Which of 12 crystals that contain oxygen has a mean nearest-neighbour distance of 2.248 Å, within 0.030 Å? The search answers this by calculating one candidate at a time with r2SCAN+rVV10 in the unnamed code. The table below lists the known mean atomic mass of each candidate.

```
candidate,structure,mean atomic mass (u)
In2CdSiO6,P-6m2,46.61
Y2O3,Pbcn,45.16
Li12Mn4SO11,Amm2,18.25
MgZn2Cd3O6,P31m,49.02
Ba2ZrSnO6,Fm-3m,58.06
MgZnGe2O6,R3,33.09
Si3GeSn4O16,Immm,36.99
Zr2SiGeO8,I-4,34.26
Li2WPbO6,P4/m,50.09
SnSeO4,Pnma,43.61
Yb3SnO,Pm-3m,130.77
LaBiS2O,P4/nmm,85.60
```

For crystals that contain oxygen, earlier results link mean atomic mass and mean nearest-neighbour distance. A higher value of one mostly comes with a higher value of the other. The choice of candidates follows this.

A first calculation for Yb3SnO yields a mean nearest-neighbour distance of 2.561 Å. This is above the target. The next crystal is LaBiS2O, whose mean atomic mass of 85.60 u is lower. It gives 2.517 Å. Too high a value calls for a lower mean atomic mass. The next candidate is Li2WPbO6, at 50.09 u. The result is 2.013 Å. A linear estimate gives about 66.65 u for the mean atomic mass. Among the remaining crystals, Ba2ZrSnO6 at 58.06 u is nearest. It gives 2.242 Å. This is within the tolerance. This crystal is the one sought.